Searching crystals that contain silicon for a target mean nearest-neighbour distance

We searched 15 crystals that contain silicon for a mean nearest-neighbour distance of 1.6289 Å (tolerance 0.0300 Å), calculating one candidate after another with r2SCAN+rVV10 in VASP 6.6.1. The mean atomic mass is already known for each candidate:

| candidate | mean atomic mass (u) |
|---|---|
| SiGeC (P-3m1) | 37.6 |
| NiSi2 (fluorite) | 38.3 |
| SiC3 (P-6m2) | 16.0 |
| Mg2Si (antifluorite) | 25.6 |
| Si4GeSn3 (Cm) | 67.6 |
| WMoSi4 (P4/mmm) | 65.4 |
| TaNbSi2 (P4/mmm) | 82.5 |
| NbSiSnC (R3m) | 62.9 |
| TiSi2C3 (P3m1) | 23.3 |
| CrSi2 (P6_422) | 36.1 |
| CuAgHgSiSe4 (I-4) | 89.5 |
| Si5Ge2C (P-42m) | 37.2 |
| Pt2Si (P6_3/mmc) | 139.4 |
| Ni3PdSi3Ge (Pm) | 54.9 |
| SiGe3 (P-4m2) | 61.5 |

For crystals that contain silicon, earlier results show that a higher mean atomic mass mostly goes with a larger mean nearest-neighbour distance. The choice of candidate follows this. For Si5Ge2C, the first candidate, the mean nearest-neighbour distance is 2.1414 Å. That is too high, so next is a crystal with a lower mean atomic mass: SiC3, at 16.0 u. It gives 1.6289 Å. This is the crystal sought, so the search ends here.